# Target volume per atom for MgGa2O4 (spinel): scan of biaxial strain in the (001) plane

The volume per atom of MgGa2O4 (spinel) is to reach 10.961 Å³ within 0.010 Å³. The biaxial strain in the (001) plane needed is found by calculations with GFN1-xTB in tblite 0.8.0. Calculations can be run at -3, -2, -1 and 0 % and at no other settings.

The first run, at 0 %, gives 11.031 Å³. Current value: too high. Because stretching a crystal usually gives it more volume, the search moves to -2 % and obtains 10.896 Å³. A straight line through the last two results points to about -1.0 %. The nearest setting, -1 %, gives 10.964 Å³. That matches 10.961 Å³ within tolerance, and the search stops here, after three runs.